The density of Ga2AsP (P-4m2) depends on the biaxial strain in the (001) plane. Using SevenNet-l3i5 in SevenNet, we search for the setting that brings it to 4.48 g/cm³, within 0.01 g/cm³. The setup permits calculations at 0, +1, +2 and +3 %, and no other values can be chosen.

The run at +1 % serves as a starting point and gives 4.56 g/cm³.

It is known that stretching a crystal usually lowers its density. With the present value too high, the search therefore continues with +2 %, and the result is 4.52 g/cm³.

A straight line through the last two runs reaches the target at about +3.0 %. The nearest available setting is +3 %, which gives 4.48 g/cm³.

Since this is within the tolerance, the search is complete.